**A screen of crystals that contain sodium for a given linear thermal expansion coefficient at 300 K**

Target: a linear thermal expansion coefficient at 300 K of 9.98 ×10⁻⁶/K ± 1.00 ×10⁻⁶/K, sought among 17 crystals that contain sodium. Each candidate is a separate PBEsol calculation in Quantum ESPRESSO 7.5.

Values of shear modulus from earlier calculations are listed for every candidate below.

```
candidate             shear modulus (GPa)
KNaTe (P4/nmm)                         10
Cs2NaYF6 (Fm-3m)                       19
NaPt2 (cubic Laves)                    78
Na2Se (antifluorite)                   15
Na2IBr (P4/mmm)                        10
KNa3Br4 (Pm-3m)                        11
NaMgSb (P4/nmm)                        17
NaNbO2 (P6_3/mmc)                      93
NaLiS (P4/nmm)                         25
NaZnAs (P4/nmm)                        24
Cs2NaInF6 (Fm-3m)                      20
KNa3Cl4 (Pm-3m)                        13
NaAlSi (P4/nmm)                        20
Na2MgZnAs2 (P-4m2)                     24
Na3As (P6_3/mmc)                       14
NaReO4 (I4_1/a)                        14
NaIO4 (I4_1/a)                         16
```

Earlier results for crystals that contain sodium show that those with a higher shear modulus mostly have a smaller linear thermal expansion coefficient at 300 K, and this guided the choice of candidates.

The first candidate is Na2IBr, with a linear thermal expansion coefficient at 300 K of 46.53 ×10⁻⁶/K. Too high. Moving to a higher shear modulus, the search takes NaNbO2, at 93 GPa, which returns 9.46 ×10⁻⁶/K. The result lies within the tolerance, which makes this the crystal being looked for.